To find which of 12 films with (001) faces reaches an ionisation energy of 2.9 eV within 0.2 eV, candidates are calculated in turn with PBEsol in GPAW.

For each candidate, the band gap has been computed before. The following table lists these values.

```
candidate,crystal structure,film,band gap (eV)
Cs2Te(001),Pnma,11.4 Å,1.728
SiO2(001),rutile,8.0 Å,2.574
Al2Si2O7(001),C2/c,8.8 Å,4.777
LiBr(001),rock salt,8.3 Å,4.878
NaZnF3(001),Pnma,5.4 Å,3.882
CaMoO4(001),I4_1/a,8.5 Å,3.367
SnSO(001),P2_13,8.6 Å,0.676
SrZrO3(001),Pnma,11.5 Å,3.784
PbSe(001),rock salt,9.3 Å,0.649
Ba5P4(001),Pnma,8.4 Å,0.857
TiGeO4(001),P2_1/c,9.8 Å,1.987
RbSO2F(001),P2_1/m,6.8 Å,4.417
```

In earlier results for films with (001) faces, candidates with a larger band gap have mostly had a higher ionisation energy. This is used here to narrow the choice. We begin with RbSO2F(001), for which the calculation gives 6.3 eV. Since the last result is too high, Ba5P4(001) is chosen next for its smaller band gap of 0.857 eV. The calculation gives 2.2 eV. A straight line through the last two results puts the target at a band gap of about 1.465 eV. Of the candidates left, Cs2Te(001) (1.728 eV) comes nearest, and it gave 3.0 eV. This crystal meets the requirement, and the search is complete after three runs.